Question: which of 17 crystals of space group Pm-3m that contain molybdenum has a density of 13.64 g/cm³, within 0.40 g/cm³? The density is calculated for one candidate at a time with PBE in the unnamed plane-wave code. Candidates with their known mean atomic mass:

```
candidate  mean atomic mass (u)
W3MoB                     131.7
Rh3Mo4                     98.9
Ir4Mo                     173.0
Mo3P5                      55.3
CuMoH6                     20.7
CuMo4                      89.5
Na3CoMo                    44.8
Cr3MoSb                    74.7
Mo2C3                      45.6
Mo2Sn3                    109.6
V3NiMo                     61.5
AuMo3Pb                   138.4
Mo3P4                      58.8
Sc4Mo                      55.2
Mo3N4                      49.1
Zr3RhMo                    94.5
AlMo3C                     65.4
```

For crystals of space group Pm-3m that contain molybdenum, mean atomic mass and density have mostly risen together in earlier results: a higher mean atomic mass, a higher density. Candidates are picked accordingly. Run 1: Mo3P5. Result 6.08 g/cm³. Being below the target, this result points to a crystal with a higher mean atomic mass. AuMo3Pb, whose mean atomic mass is 138.4 u, gives 9.78 g/cm³. A higher mean atomic mass should raise the result. Candidate Ir4Mo (173.0 u) gives 13.73 g/cm³. That matches the target within tolerance. The search ends with this crystal.